Finding a crystal with a set formation energy among crystals that contain indium

For 9 crystals that contain indium, PBE calculations in VASP 6.6.1 determine the formation energy one crystal at a time until one matches -0.77 eV/atom within 0.02 eV/atom.

The table below shows the volume per atom of each candidate, as found in earlier calculations.

```
candidate,structure,volume per atom (Å³)
Li5InP,P4/mmm,17.7
InCu3O2,R-3m,16.6
In3B5N8,C2,11.2
ScAlInN3,I4mm,11.2
In4BAs4P,I4mm,22.5
InAuS2,C2/m,21.0
Ga2InSb2As,P3m1,30.0
In4Cu,Ccce,24.2
GaIn4Sb3As2,I-4m2,32.4
```

The search draws on a trend from earlier results: crystals that contain indium with a larger volume per atom mostly have a higher formation energy.

1. Li5InP comes first and gives a formation energy of -0.42 eV/atom.
2. The result exceeds the target. We pick ScAlInN3, with a smaller volume per atom of 11.2 Å³, and obtain -0.78 eV/atom.

With this result inside the tolerance, the search is complete.